Calculations with GLLB-SC in GPAW were used to establish the biaxial strain in the (0001) plane at which Ga2TeSe (P-3m1) attained a band gap of 0.72 eV, with a tolerance of 0.03 eV. Before the properties were calculated, each structure had been relaxed at the PBE+D3(BJ) level. The grid of settings comprised -2, -1, 0, +1 and +2 % only.

The search began at −2 %, where the value was 1.08 eV. The starting run was made at the end of the available range, and its value was too high. Only settings on one side were left, and 0 % was tried next. It gave 0.91 eV. The straight line through the previous two runs crossed the target at about +2.2 %. At +2 %, the setting nearest to this, the value was 0.54 eV. According to a linear estimate based on the last two runs, the target lay at about +1.0 %. The next run was therefore made at +1 %, giving 0.73 eV. This agreed with the target of 0.72 eV within the tolerance, and no more runs were needed after four runs.